### The biaxial strain in the (0001) plane at which Y2ScInN4 (R3m) reaches a given band gap

This part of the data set asks at which biaxial strain in the (0001) plane the band gap of Y2ScInN4 (R3m) reaches 0.633 eV, within 0.020 eV. The answer comes from calculations with PBEsol in Quantum ESPRESSO. The settings covered by the runs are -4.5, -3, -1.5 and 0 %. No other settings can be checked with this data.

A first run is made at 0 %. It gives 0.775 eV. The first run used a setting at one end of the available range, and its value came out too high. Only settings on one side of it remain, so the next run uses -3 %. It gives 0.484 eV. Following a straight line through the two most recent runs, the target would be met at roughly -1.5 %. At -1.5 %, the nearest setting, the result is 0.638 eV. That lies close enough to the target of 0.633 eV, so no further runs are needed.